In this exercise, the pressure is varied until the band gap of AlB2N3 (P6_3/mmc) lies within 0.03 eV of 2.14 eV. The band gap is calculated with PBE+D3(BJ) in VASP. Keep in mind that calculations are possible at 0, 1.5, 3 and 6 GPa only.

We start at 0 GPa and obtain 2.39 eV. Since the starting setting was an extreme one and its result came out too high, the search can only move in one direction. Trying 3 GPa gives 2.04 eV. From a linear estimate based on the last two runs, the target lies near 2.1 GPa. The closest setting we can use is 1.5 GPa, giving 2.19 eV. No setting meets the tolerance. The target of 2.14 eV lies between the results for 1.5 GPa and 3 GPa, two neighbouring settings, but neither is close enough. The closer one is 1.5 GPa, with 2.19 eV. A straight line between the two results reaches 2.14 eV at about 2.0 GPa.